This section searches 9 crystals of space group R-3 for a minimum direct gap of 4.987 eV, with a tolerance of 0.300 eV. The minimum direct gap is calculated for each candidate in turn, with r2SCAN+D3(BJ) in the unnamed plane-wave code.

Earlier calculations provide the volume per atom for all candidates, shown in the table.

| candidate | volume per atom (Å³) |
|---|---|
| LiSbO3 | 11.08 |
| Al2O3 | 8.84 |
| KNbO3 | 14.98 |
| ScSiSe3 | 24.18 |
| NaNbO3 | 12.59 |
| MgPSe3 | 23.70 |
| HfZnF6 | 13.75 |
| SiSbTe3 | 32.37 |
| Cu2GeCl6 | 21.08 |

In earlier results for crystals of space group R-3, volume per atom and minimum direct gap have mostly moved in opposite directions, a larger volume per atom going with a smaller minimum direct gap. This helps decide which candidate to try.

For the first candidate, HfZnF6, the result is 7.393 eV.

To bring the value down, a crystal with a larger volume per atom is chosen: Cu2GeCl6, at 21.08 Å³. It gives 0.651 eV.

On a straight line through the two latest results, the target corresponds to a volume per atom near 16.37 Å³. Next is KNbO3, the closest of those left at 14.98 Å³. It gives 4.516 eV.

The search ended without a match. Judging by the results so far and the rule that guided the search, the wanted crystal should have a volume per atom between 13.75 Å³ and 14.98 Å³, but none of the untried candidates falls in that range. The closest result was that of KNbO3, at 4.516 eV.